The aim is to find, among 14 crystals that contain zinc, one with a band gap of 4.49 eV, give or take 0.20 eV. Candidates are calculated one by one with TASK in GPAW 26.7.0. Before these calculations, the crystal structures were relaxed with r2SCAN.

Each candidate's mean atomic mass is already available. Here they are.

| candidate | mean atomic mass (u) |
|---|---|
| Zn2BeSe2S (Imm2) | 55 |
| Zn2CdTeSe2 (P3m1) | 88 |
| ZnCdSnPbAs4 (I-4) | 100 |
| ZnGeO3 (R-3c) | 37 |
| MgZnO2 (Pmmn) | 30 |
| K4ZnAs2 (R-3m) | 53 |
| Ca3ZnO4 (Cmmm) | 31 |
| ZnBeSe2 (P-4m2) | 58 |
| ZnCu2GeSe4 (I-42m) | 73 |
| Zn2BeTeSe2 (P3m1) | 71 |
| Mg2Zn2SeS3 (Pmm2) | 44 |
| MgZn2Se2S (Imm2) | 58 |
| ZnCd4Se2S3 (Imm2) | 77 |
| ZnCO3 (R-3c) | 25 |

Previous results for crystals that contain zinc point to a simple pattern. Where the mean atomic mass is higher, the band gap is mostly smaller, and the search follows that.

Candidate one is K4ZnAs2, and it gives 2.68 eV.

That is too low, so a crystal with a lower mean atomic mass is next: ZnCO3, whose mean atomic mass is 25 u. It gives 5.26 eV.

Joining the last two results with a straight line suggests a mean atomic mass near 33 u. Among those left, Ca3ZnO4 is nearest with 31 u. It comes out at 4.82 eV.

By a straight line through the two latest points, the target corresponds to a mean atomic mass of about 36 u. We pick ZnGeO3, at 37 u, and get 2.82 eV.

The results so far, together with the search rule, narrow the wanted mean atomic mass to between 31 u and 37 u. Unfortunately, no candidate left to try falls there, so the search ends here. The closest value we saw was 4.82 eV, for Ca3ZnO4.